For CdPbSeS (R3m), the biaxial strain in the (11-20) plane giving a density of 7.49 g/cm³ (within 0.01 g/cm³) is determined by a series of PBEsol runs in VASP. No settings other than 0, +0.5, +1 and +1.5 % were considered in the runs.

A first run at +1.5 % gives 7.37 g/cm³. It is known that stretching a crystal usually lowers its density. As the current value is too low, +0.5 % is run next and gives 7.45 g/cm³. Linear estimation from the last two results gives about 0.00 %. At 0 %, the nearest setting available, 7.49 g/cm³ is obtained. This result lies within the tolerance, so no further runs are made.